Looking through crystals of three elements for a target value of transverse speed of sound

Question: which of 14 crystals of three elements has a transverse speed of sound of 2.29 km/s, within 0.06 km/s? The transverse speed of sound is calculated for one candidate at a time, with WC in GPAW 26.7.0. The table below gives the volume per atom of the candidates as found in earlier calculations.

```
candidate                  volume per atom (Å³)
AlInAs2 (P-4m2)                           25.32
Li2IBr (P4/mmm)                           23.23
MgTiO3 (cubic perovskite)                 11.04
ZrSiO4 (F-43m)                            23.36
Sr2TeSe (P4/mmm)                          33.10
GaAlSb2 (P-4m2)                           28.81
TiSiO4 (F-43m)                            20.75
LaAlGa (P-6m2)                            23.98
ScNiSb (half-Heusler)                     18.31
Ga5As4P (I-4)                             22.50
Al4As3P (Amm2)                            22.29
LiSc2Co (Heusler)                         16.08
ZrNiSn (half-Heusler)                     18.65
HfInAu (half-Heusler)                     21.82
```

Earlier results for crystals of three elements show that those with a larger volume per atom mostly have a lower transverse speed of sound. This guides the choice.

1. Starting with GaAlSb2, the transverse speed of sound comes out at 2.48 km/s.
2. The result is above target. Next comes Sr2TeSe, whose volume per atom is larger at 33.10 Å³, and it gives 2.28 km/s.

Match found. The search ends with this crystal.